Using GPAW 26.7.0 and PBE+D3(BJ), a series of runs was performed on Nb3VTe4Se4 (P3m1) to locate the biaxial strain in the (10-10) plane at which its volume per atom equals 22.88 Å³ within 0.05 Å³. Results can be obtained at 0, +1, +2 and +3 %, but not at intermediate or further settings.

The first run, at 0 %, gives 22.27 Å³. So far the value is too low. It is known that stretching a crystal usually gives it more volume. The search therefore continues with +2 %, and the result is 22.90 Å³.

This agrees with the target of 22.88 Å³ within the tolerance, and the search ends after two runs. By interpolation between the calculated points, the value 22.88 Å³ corresponds to approximately +1.94 %.